**Volume per atom across crystals that contain palladium: a screening study**

Which of the 9 crystals that contain palladium reaches a volume per atom of 22.414 Å³, within 0.400 Å³? To answer this, PBE calculations in SIESTA are run for one candidate at a time.

For every candidate, the known mean atomic mass is given in the following table.

| candidate | structure | mean atomic mass (u) |
|---|---|---|
| SrPd2As2 | I4/mmm | 90.06 |
| MgPd | CsCl type | 65.36 |
| FeCoPd | Pmm2 | 73.73 |
| Y5Pd2Bi | I4/mcm | 108.29 |
| PdPt2RuGe4 | Pm | 111.02 |
| PdPtSiGe | Pm | 100.55 |
| AgPd2Sn | Heusler | 109.86 |
| MnFeCo2Ni2Pd2 | Pmmm | 69.86 |
| Pd2BiSb | P-6m2 | 135.90 |

Earlier results for crystals that contain palladium show that those with a higher mean atomic mass mostly have a larger volume per atom, and this guides the choice. First in line is PdPtSiGe, whose volume per atom is 16.163 Å³. This is too low, so a crystal with a higher mean atomic mass is next: Pd2BiSb, with 135.90 u. It gives 22.566 Å³. Here the search stops, since this crystal meets the target within the tolerance.